**Screening of crystals of three elements for a target formation energy**

Which of 11 crystals of three elements has a formation energy of -0.861 eV/atom, within 0.100 eV/atom, is determined by calculating the formation energy for one candidate at a time with PBEsol in SIESTA 5.4.2.

Earlier calculations give the mean nearest-neighbour distance of every candidate, as listed in the following table.

```
candidate          mean nearest-neighbour distance (Å)
Si3Ge6Sn5 (R3m)                                 2.5302
NaClO3 (P2_13)                                  1.7008
Zn3CdO4 (Cm)                                    1.9931
ScHF2 (P4/mmm)                                  1.9711
LiInO2 (R-3m)                                   2.2204
Ti3Ta2Cu5 (P3m1)                                2.6287
TiTaMo2 (Heusler)                               2.7454
KNbO3 (R3m)                                     2.0864
Lu3TlC (Pm-3m)                                  2.5529
CaCo2S4 (spinel)                                2.3241
GaIn3Sb4 (R3m)                                  2.7702
```

A trend is known from earlier results for crystals of three elements: a larger mean nearest-neighbour distance mostly goes with a higher formation energy. It is applied here to guide the choice. For KNbO3, the first candidate, a formation energy of -2.718 eV/atom is obtained. With the result too low, TiTaMo2 is calculated next, as its mean nearest-neighbour distance of 2.7454 Å is larger. The value obtained is -0.127 eV/atom. A linear estimate from the last two results places the target at a mean nearest-neighbour distance near 2.5587 Å. The closest remaining candidate is Lu3TlC, at 2.5529 Å, which yields -0.565 eV/atom. From a straight line through the two most recent points, a mean nearest-neighbour distance of about 2.4228 Å is expected to meet the target. Among those left, CaCo2S4 (2.3241 Å) is nearest, and its result is -0.862 eV/atom. This crystal is therefore the one sought, and the search ends after four runs.